# Band gap of GaInN2 (R-3m) as a function of biaxial strain in the (0001) plane: locating a target value

The aim is to find the biaxial strain in the (0001) plane at which the band gap of GaInN2 (R-3m) reaches 0.621 eV, to within 0.009 eV. This is answered with PBEsol+D3(BJ) calculations in GPAW. The geometries used here are not relaxed with the same method as the properties. They come from an earlier relaxation with PBEsol. The set of permitted settings is limited to -3.6, -2.4, -1.2 and 0 %, and any run must use one of these.

The first run, at −2.4 %, gives 0.667 eV. That is too high, but which way to go is not yet known from one run. A trial at −3.6 % gives 0.695 eV. A straight line through the last two runs reaches the target at about −0.4 %. The nearest available setting is 0 %, which gives 0.522 eV. The target therefore lies between the results at −2.4 % and 0 %, so the next run is at −1.2 %, between the two. It gives 0.626 eV. This is within tolerance of the target, so the search ends here. By interpolation between the calculated points, the value would equal 0.621 eV at roughly −1.14 %.